### Search over pressure for a wanted lattice parameter a of Si4Ge4SnC (R3m)

The question was at which pressure the lattice parameter a of Si4Ge4SnC (R3m) reaches 3.817 Å, within 0.003 Å. It was answered by calculations with PBEsol in VASP. Runs can only be carried out at the following settings: 0, 1, 2 and 4 GPa.

A value of 3.768 Å was obtained from the first run, at 4 GPa. Because the result so far was too low and pressure usually shortens the lattice parameters, 2 GPa was chosen next. It gave 3.799 Å. A straight line through the last two runs reaches the target at about 0.8 GPa. The nearest available setting, 1 GPa, was run next and gave 3.816 Å. With this result the target of 3.817 Å is reached within the tolerance, and the search was ended after three runs.

A complete list of the runs is given below, in chronological order.

| pressure (GPa) | a (Å) |
|---|---|
| 4 | 3.768 |
| 2 | 3.799 |
| 1 | 3.816 |